For V4Zn5 (I4/mmm), the share of Zn replaced by In is varied until the distance to the site's neighbours reaches 2.7271 Å within 0.0060 Å, with each run calculated by PBEsol in Quantum ESPRESSO 7.5. At settings other than 0, 6.67, 10 and 20 %, no runs could be done.

The search begins at 6.67 %, and the result there is 2.6981 Å. Too low so far, and with only one run the direction is not known. A second run at 0 % gives 2.6177 Å.

A linear estimate based on the last two runs points to about 9.1 %. We therefore run at 10 %, the closest available setting, and obtain 2.7265 Å. This meets the target within the tolerance, which ended the search.